Among 10 crystals of space group R3 that contain oxygen, we look for a volume per atom of 12.1 Å³ within 0.1 Å³, calculating one candidate after another with PET-OMat-S in UPET.

The known mean atomic mass of all candidates is listed in the following table.

<table>
<tr><th>candidate</th><th>mean atomic mass (u)</th></tr>
<tr><td>Li2NbSbO6</td><td>32.5</td></tr>
<tr><td>ScAlBi2O6</td><td>58.6</td></tr>
<tr><td>ScGaIn2O6</td><td>44.0</td></tr>
<tr><td>ScBBi2O6</td><td>57.0</td></tr>
<tr><td>LiNbTeO6</td><td>35.9</td></tr>
<tr><td>Fe3SO6</td><td>29.6</td></tr>
<tr><td>SrMnFeAsO6</td><td>36.9</td></tr>
<tr><td>MnFeBi2O6</td><td>62.5</td></tr>
<tr><td>ScGaBi2O6</td><td>62.9</td></tr>
<tr><td>Sc2FeNiO6</td><td>30.0</td></tr>
</table>

Earlier results for crystals of space group R3 that contain oxygen show that those with a higher mean atomic mass mostly have a larger volume per atom. This guides the choice of candidates.

The first result, for LiNbTeO6, is 11.9 Å³.

The result falls short of the target. We move to a higher mean atomic mass and take ScGaIn2O6 (44.0 u), which yields 12.1 Å³.

This crystal falls within the tolerance and is therefore the match. The search took two runs.